## A crystal with a specified density of states near the Fermi level from among films that contain molybdenum

The aim was to identify, among 12 films that contain molybdenum, a crystal whose density of states near the Fermi level is 0.488 states/eV per atom to within 0.030 states/eV per atom, with each candidate calculated in turn by PBEsol in the unnamed plane-wave code. The following table collects the mean nearest-neighbour distances of the candidates, which are known from earlier calculations.

| candidate | crystal structure | film | mean nearest-neighbour distance (Å) |
|---|---|---|---|
| WMoSi3Ge(010) | Amm2 | 4.6 Å | 2.5281 |
| TaMoN(110) | P4/nmm | 8.7 Å | 2.1236 |
| TiNi2Pt2Mo(010) | Cm | 4.1 Å | 2.4567 |
| FeMoSi2(100) | P2_1 | 13.9 Å | 2.3368 |
| W2MoSi6(100) | C2/m | 3.9 Å | 2.4401 |
| TaMo2(100) | Fmmm | 6.3 Å | 2.5829 |
| Ti3Mo3P2N4(10-10) | – | 7 Å, P at the surface | 2.1458 |
| Ba2MoO4(001) | I4/mmm | 13.5 Å | 2.2184 |
| CrW2MoN4(010) | Cm | 5.7 Å | 2.0147 |
| HfMoAs2(010) | Imm2 | 5.3 Å | 2.5397 |
| TaMo3N4(010) | C2/m | 5.7 Å | 2.0371 |
| WMoN2(110) | Pmm2 | 9.1 Å | 2.0918 |

The choice among the candidates is guided by earlier results for films that contain molybdenum, in which a larger mean nearest-neighbour distance mostly came with a higher density of states near the Fermi level. For the first candidate, W2MoSi6(100), the calculation gives 0.870 states/eV per atom. Being too high, this led us to a candidate with a smaller mean nearest-neighbour distance, namely Ti3Mo3P2N4(10-10) (2.1458 Å), for which the calculation gives 0.650 states/eV per atom. The value lies above the target, and the next candidate, TaMo3N4(010), has a smaller mean nearest-neighbour distance of 2.0371 Å. It yields 0.525 states/eV per atom. As the result is too high, CrW2MoN4(010) was taken next because of its smaller mean nearest-neighbour distance, 2.0147 Å, and it gives 0.494 states/eV per atom. The search therefore ends with this crystal, which is the one that was sought.